The task is to identify which of 12 crystals that contain magnesium has a volume per atom of 12.35 Å³ within 0.60 Å³. Candidates are calculated one after another with SevenNet-0, using SevenNet.

The table below summarizes the mean atomic mass of each candidate, which does not need to be calculated.

| candidate | structure | mean atomic mass (u) |
|---|---|---|
| Mg2ZnCdTe4 | P3m1 | 92.10 |
| Mg2CdCu | Heusler | 56.14 |
| MgZn3S4 | R3m | 43.59 |
| ScAlMgO4 | R3m | 22.89 |
| CaMgGe | half-Heusler | 45.67 |
| Mg3CdO4 | Cm | 31.17 |
| MgAu | CsCl type | 110.64 |
| MgZn3S4 | Pmn2_1 | 43.59 |
| CaMgO2 | Fd-3m | 24.10 |
| MgScB4 | Pmmm | 18.75 |
| Mg3SnO4 | Pm-3m | 31.95 |
| Mg2Zn3Cd2O7 | R3m | 41.54 |

In earlier results for crystals that contain magnesium, the mean atomic mass and the volume per atom mostly increase together. This relation, limited to crystals that contain magnesium, served as a guide in the search.

The calculation for MgZn3S4 (R3m), chosen as the first candidate, gives 20.92 Å³.

This result is too high, so a crystal with a lower mean atomic mass is taken next: MgScB4, with a mean atomic mass of 18.75 u. It gives 9.87 Å³.

Assuming a linear relation between the last two points, the target corresponds to a mean atomic mass of roughly 24.32 u. Among the candidates left, CaMgO2 is closest at 24.10 u, and it yields 11.91 Å³.

As this value lies within the tolerance of the target, the search among the crystals was concluded with this candidate.